This search asks which strain along [110] under uniaxial stress gives GeS2 (I-42d) a volume per atom of 25.841 Å³, to within 0.020 Å³. Each step is a PET-OMat-S calculation in UPET 0.3.1. We can compute the crystal only at 0, +1, +2 and +3 %.

We start at +1 % and obtain 25.712 Å³. The current value is too low. It is known that stretching a crystal usually gives it more volume, so the search shifts to +3 % and finds 25.973 Å³. A linear estimate places the target around +2.0 %. We take the nearest setting, +2 %, and obtain 25.842 Å³. The value falls inside the tolerance around the target, which ends the search after three runs.